## Search over share of C replaced by P for the lattice parameter a of Zr3Ta4C7 (C2/m)

Zr3Ta4C7 (C2/m), lattice parameter a. Want 13.97 Å, within 0.02 Å. Will scan share of C replaced by P. PBEsol calculations in VASP 6.6.1. The available settings are 0, 4.76, 7.14 and 14.29 %. Nothing in between can be run.

At 14.29 % the value is 14.29 Å.

The value from the first run was too high. That run was already at an end of the available settings. So the search moves to the one side left. Next is 4.76 %, with 14.07 Å.

From a straight line through the last two results: about 0.4 %. Nearest setting, 0 %, gives 13.97 Å.

This meets the target of 13.97 Å. Done after three runs.

Run list, oldest first:

| share replaced (%) | a (Å) |
|---|---|
| 14.29 | 14.29 |
| 4.76 | 14.07 |
| 0 | 13.97 |